**Crystals that contain tantalum: looking for a given volume per atom**

This search goes through 8 crystals that contain tantalum to find one with a volume per atom of 17.09 Å³ within 0.20 Å³. Candidates are calculated one by one using MACE-MPA-0 in MACE 0.3.16. We already know the mean atomic mass of all candidates. Here it is:

| candidate | structure | mean atomic mass (u) |
|---|---|---|
| Ta2VCN2 | Pm | 75.48 |
| Ta2NbCo9 | R3m | 82.10 |
| Ta2WSi4Ge2 | C2 | 89.26 |
| TiTa5Ru6 | P2/m | 129.92 |
| SrCaTa2O6 | P4/mmm | 58.56 |
| TaW | Cmme | 182.39 |
| TaNbSe5 | Pm | 95.53 |
| Ta2O5 | Cmmm | 63.13 |

The choice is guided by what earlier results show for crystals that contain tantalum: where the mean atomic mass is higher, the volume per atom is mostly larger as well.

1. We start with Ta2VCN2, which gives 10.89 Å³.
2. We are below the target. The next crystal, TiTa5Ru6, has a higher mean atomic mass (129.92 u) and gives 15.81 Å³.
3. Since the result is too low, the next candidate should have a higher mean atomic mass. We take TaW (182.39 u) and get 17.12 Å³.

TaW gives 17.12 Å³, close enough to 17.09 Å³, so we stop here after three runs.